The task is to find one of 9 crystals that contain tungsten whose formation energy is -0.22 eV/atom, within 0.05 eV/atom. The formation energy is obtained from calculations with optB88-vdW in CP2K, made for a single candidate at a time.

The table below gives the mean nearest-neighbour distance of every candidate, taken from earlier calculations.

```
candidate	structure	mean nearest-neighbour distance (Å)
TaWSeS3	P3m1	2.4743
WMoS4	Cm	2.4186
V2WMoS8	Pmm2	2.3770
WSi	CsCl type	2.6564
WSn3Te8	P-6m2	3.0362
W3MoTe2Se6	P-6m2	2.6021
TaW3	Ama2	2.6326
Ta3WTe7Se	Pm	2.7865
WSe2	P6_3/mmc	2.5574
```

The candidates are chosen with a rule drawn from earlier results for crystals that contain tungsten, in which those with a larger mean nearest-neighbour distance have mostly shown a higher formation energy.

A first calculation, for WSi, gives 0.32 eV/atom.

The value is above the target, and the next candidate is therefore TaWSeS3, whose mean nearest-neighbour distance of 2.4743 Å is smaller. Its result is -1.05 eV/atom.

A straight line through the last two results puts the target at a mean nearest-neighbour distance of about 2.5846 Å. Of the candidates left, W3MoTe2Se6 comes nearest, with 2.6021 Å, and it gives -0.39 eV/atom.

On a linear estimate from the last two results, the target corresponds to a mean nearest-neighbour distance of roughly 2.6350 Å. The closest remaining candidate is TaW3, at 2.6326 Å, which yields 0.05 eV/atom.

The search ends after four runs without a crystal that meets the requirement. Both the values obtained and the guiding rule indicate that a mean nearest-neighbour distance between 2.6021 Å and 2.6326 Å would be needed, yet no untried candidate has a mean nearest-neighbour distance in that range. Of the crystals examined, W3MoTe2Se6 came nearest, with -0.39 eV/atom.